**Gap between filled and empty levels of tellurium-doped crystals that contain sulfur: screening for a target value**

A crystal with a gap between filled and empty levels of 1.35 eV (tolerance 0.05 eV) is sought among 14 tellurium-doped crystals that contain sulfur. Each candidate is calculated in turn, using LDA in CP2K 2026.2. From earlier calculations, the distance to the site's neighbours is available for every candidate. These values are tabulated below.

```json
[
  {"candidate": "MoS2", "crystal structure": "P6_3/mmc", "defect": "Te-doped, cell of 24 atoms", "mean distance to neighbours (Å)": 2.69},
  {"candidate": "ZnCdSeS", "crystal structure": "R3m", "defect": "Te-doped, cell of 28 atoms", "mean distance to neighbours (Å)": 2.63},
  {"candidate": "GaS", "crystal structure": "R-3m", "defect": "Te-doped, cell of 52 atoms", "mean distance to neighbours (Å)": 2.58},
  {"candidate": "HgS", "crystal structure": "zinc blende", "defect": "Te-doped, cell of 32 atoms", "mean distance to neighbours (Å)": 2.75},
  {"candidate": "TiSnSeS3", "crystal structure": "P3m1", "defect": "Te-doped, cell of 24 atoms", "mean distance to neighbours (Å)": 2.78},
  {"candidate": "GaIn3Se2S2", "crystal structure": "P3m1", "defect": "Te-doped, cell of 32 atoms", "mean distance to neighbours (Å)": 2.75},
  {"candidate": "Ge2SeS3", "crystal structure": "–", "defect": "Te-doped, sheet, cell of 36 atoms", "mean distance to neighbours (Å)": 2.72},
  {"candidate": "Cd6SeS5", "crystal structure": "Cm", "defect": "Te-doped, cell of 24 atoms", "mean distance to neighbours (Å)": 2.73},
  {"candidate": "ZrSnS4", "crystal structure": "P2/m", "defect": "Te-doped, cell of 24 atoms", "mean distance to neighbours (Å)": 2.91},
  {"candidate": "CdZnS2", "crystal structure": "P3m1", "defect": "Te-doped, cell of 36 atoms", "mean distance to neighbours (Å)": 2.62},
  {"candidate": "GaInSeS", "crystal structure": "–", "defect": "Te-doped, sheet, cell of 36 atoms", "mean distance to neighbours (Å)": 2.75},
  {"candidate": "MoSeS", "crystal structure": "P-6m2", "defect": "Te-doped, cell of 24 atoms", "mean distance to neighbours (Å)": 2.70},
  {"candidate": "SnS2", "crystal structure": "Fd-3m", "defect": "Te-doped, cell of 48 atoms", "mean distance to neighbours (Å)": 2.83},
  {"candidate": "ZnS", "crystal structure": "P6_3mc", "defect": "Te-doped, cell of 32 atoms", "mean distance to neighbours (Å)": 2.51}
]
```

The selection was guided by earlier results for tellurium-doped crystals that contain sulfur, according to which those with a larger distance to the site's neighbours mostly have a smaller gap between filled and empty levels. The search begins with Te-doped ZnCdSeS, which gives 0.95 eV. Below target, hence a candidate with a smaller distance to the site's neighbours: Te-doped GaS (distance to the site's neighbours 2.58 Å) gives 1.36 eV. Te-doped GaS meets the target with 1.36 eV, after two runs.